# Screening crystals that contain indium by longitudinal speed of sound

Question: which of the 15 crystals that contain indium reaches a longitudinal speed of sound of 5.594 km/s, within 0.100 km/s? It is answered by calculating one candidate at a time with PET-OMAD-S in UPET. For all candidates, the mean atomic mass is given below:

```
candidate    structure  mean atomic mass (u)
In6SbAsP4         C222                    84
BaIn2           P4/nmm                   122
AlGa3In2P6          Cm                    54
Al2In4SbAs5         Cm                    84
YIn4N5            I4/m                    62
AlInSe3       P6_3/mmc                    76
LuScIn2N4           Cm                    63
GaIn2AsP2           Cc                    73
Al2GaInP4        P-42m                    45
InTlS2          I4/mcm                    96
Y3Sc2InP6         P3m1                    55
AlGaIn3Sb5          Cm                   105
AlGaInP3          P3m1                    51
Al3Ga2InSb6         P1                    89
GaInAs2          P-4m2                    84
```

Since earlier results for crystals that contain indium mostly pair a higher mean atomic mass with a lower longitudinal speed of sound, this trend directs the search.

The search begins with AlGa3In2P6, which gives 5.478 km/s.

The result lies below the target, so AlGaInP3, whose mean atomic mass is lower at 51 u, is tried. It gives 5.649 km/s.

Match found. The search is complete after two runs.